### TiSi3O8 (Cmmm): setting the volume per atom by biaxial strain in the (100) plane

Goal: find the biaxial strain in the (100) plane at which TiSi3O8 (Cmmm) has a volume per atom of 8.39 Å³ within 0.02 Å³, using PBEsol calculations in VASP 6.6.1. Sampling is restricted to -2.4, -1.6, -0.8 and 0 %, with nothing in between.

Starting at 0 % yields 8.48 Å³. It is known that stretching a crystal usually gives it more volume. With the current value too high, that points to -0.8 %, and the run there gives 8.38 Å³.

This falls within the tolerance, so the search for 8.39 Å³ ends with two runs. By interpolation, the setting for exactly 8.39 Å³ is roughly -0.720 %.